Screening crystals of space group P4/mmm for a given density

The aim is to find which of 9 crystals of space group P4/mmm has a density of 9.51 g/cm³, to within 0.30 g/cm³. The density is calculated for one candidate at a time with HSEsol+SOC in the unnamed plane-wave code.

The table below lists the known mean atomic mass of each candidate.

```json
[
  {"candidate": "V5Mo3", "mean atomic mass (u)": 67.82},
  {"candidate": "Al2Ni3Cu", "mean atomic mass (u)": 48.93},
  {"candidate": "Ta5Mo3", "mean atomic mass (u)": 149.07},
  {"candidate": "AgPt", "mean atomic mass (u)": 151.48},
  {"candidate": "W5Mo3", "mean atomic mass (u)": 150.88},
  {"candidate": "Al2CuRh3", "mean atomic mass (u)": 71.04},
  {"candidate": "Nb5Mo3", "mean atomic mass (u)": 94.05},
  {"candidate": "Al2CuRu3", "mean atomic mass (u)": 70.12},
  {"candidate": "Al2CuPt3", "mean atomic mass (u)": 117.12}
]
```

For crystals of space group P4/mmm, previous results indicate that the density is mostly higher where the mean atomic mass is higher, and the search makes use of this.

Starting with V5Mo3 gives a density of 8.35 g/cm³. The value falls short of the target, so the next candidate should have a higher mean atomic mass. Al2CuRh3, at 71.04 u, gives 9.28 g/cm³. This meets the target of 9.51 g/cm³ to within tolerance, and the search among the crystals ends.